The target is a transverse speed of sound of 4.301 km/s, with a tolerance of 0.080 km/s, among 11 crystals that contain titanium. Each candidate is calculated separately with MACE-MPA-0 in MACE.

For each candidate, the volume per atom from earlier calculations is as follows.

```
candidate           volume per atom (Å³)
TiWSiC (R3m)                      12.868
TiSi2GeO8 (Immm)                   9.063
TiNbIr2O8 (Cmmm)                  11.433
CaTiSeO2 (P3m1)                   15.220
LaTiRu2O6 (R3)                    12.084
Ti3Co3SiGe2 (P-6)                 13.542
Sr2TiRuO6 (Fm-3m)                 12.495
TiCrN2 (P4/nmm)                    9.104
TiCr2Mo3N6 (P-31m)                 9.447
Ti4CrMoN6 (C2/m)                   9.404
ZrTiCo4Si4 (C2/m)                 13.272
```

Among crystals that contain titanium, a larger volume per atom has mostly gone with a lower transverse speed of sound in earlier results, so the next candidate is chosen accordingly.

I started with LaTiRu2O6 and got a transverse speed of sound of 2.276 km/s.

That is too low, so the next pick has a smaller volume per atom: TiSi2GeO8, with 9.063 Å³. It gives 5.883 km/s.

Too high. The next candidate is TiNbIr2O8, whose volume per atom is larger at 11.433 Å³, and it gives 3.045 km/s.

Too low. The next candidate is Ti4CrMoN6, whose volume per atom is smaller at 9.404 Å³, and it gives 4.318 km/s.

With this result inside the tolerance, the search is complete after four runs.